This section describes a search among 13 crystals that contain potassium for a mean nearest-neighbour distance of 1.957 Å, allowing 0.060 Å. Candidates are calculated one at a time with PBE in VASP 6.6.1.

The known values of the mean atomic mass for all candidates are collected in the table below.

```json
[
  {"candidate": "K6HgTe4", "structure": "P6_3mc", "mean atomic mass (u)": 86.0},
  {"candidate": "KInS2", "structure": "R-3m", "mean atomic mass (u)": 54.5},
  {"candidate": "KNaTe2H2", "structure": "Pm", "mean atomic mass (u)": 53.2},
  {"candidate": "Cs3KCl4", "structure": "Pm-3m", "mean atomic mass (u)": 72.5},
  {"candidate": "KHgSb", "structure": "P6_3/mmc", "mean atomic mass (u)": 120.5},
  {"candidate": "KSn3P3", "structure": "Pnma", "mean atomic mass (u)": 69.7},
  {"candidate": "KInRh", "structure": "half-Heusler", "mean atomic mass (u)": 85.6},
  {"candidate": "RbKAl2Ge2O8", "structure": "P3", "mean atomic mass (u)": 32.3},
  {"candidate": "KSrLaTeO6", "structure": "F-43m", "mean atomic mass (u)": 48.9},
  {"candidate": "KCuMoN2", "structure": "P-4m2", "mean atomic mass (u)": 45.3},
  {"candidate": "KTl2Bi", "structure": "Heusler", "mean atomic mass (u)": 164.2},
  {"candidate": "KAg3Se2", "structure": "C2/m", "mean atomic mass (u)": 86.8},
  {"candidate": "KNa2Nb3O9", "structure": "P3m1", "mean atomic mass (u)": 33.9}
]
```

The search is guided by a trend seen in earlier results for crystals that contain potassium, namely that those with a higher mean atomic mass mostly also have a larger mean nearest-neighbour distance.

We begin with KNaTe2H2, whose mean nearest-neighbour distance comes out at 2.159 Å.

The result lies above the target, and we therefore turn to a crystal with a lower mean atomic mass: KNa2Nb3O9, whose mean atomic mass is 33.9 u. It gives 2.041 Å.

Too high. Following the rule of thumb, we move to a lower mean atomic mass and calculate RbKAl2Ge2O8 (32.3 u), which gives 1.943 Å.

This is close enough to the target of 1.957 Å, so this is the crystal we set out to find.